The task is to find which of 13 crystals of space group C2/c that contain phosphorus comes to a formation energy of −0.53 eV/atom, allowing 0.08 eV/atom. The candidates are calculated with PBEsol in VASP, one at a time. The volume per atom of each candidate is already known from earlier calculations and is listed in the table below.

| candidate | volume per atom (Å³) |
|---|---|
| TaP4 | 16.92 |
| Na2Mn3P2Cl2 | 17.77 |
| VPO5 | 11.36 |
| TaPO5 | 12.92 |
| NiP2 | 14.21 |
| FeP4 | 14.19 |
| Hg2P3Cl | 21.65 |
| Na2Co3P2Cl2 | 16.66 |
| MoP4 | 15.93 |
| Na2Fe3P2Cl2 | 17.30 |
| Na2Ni3P2Cl2 | 17.29 |
| Cd2P3I | 23.35 |
| Cd2P3Cl | 21.95 |

Earlier results for crystals of space group C2/c that contain phosphorus show that those with a larger volume per atom mostly also have a higher formation energy. This was used to guide the choice of candidates.

Na2Co3P2Cl2 is calculated first, with a result of −0.42 eV/atom. This is too high, so the next candidate has a smaller volume per atom: MoP4, with 15.93 Å³. It gives −0.41 eV/atom. The result for MoP4 moved away from the target, against the rule of thumb, so the volume per atom is not all that counts. The search goes on from here. Since the result is above the target, a crystal with a smaller volume per atom is chosen next. This is FeP4, whose volume per atom is 14.19 Å³, and it gives −0.48 eV/atom. This matches the target of −0.53 eV/atom within the tolerance, so the search among the crystals ends here.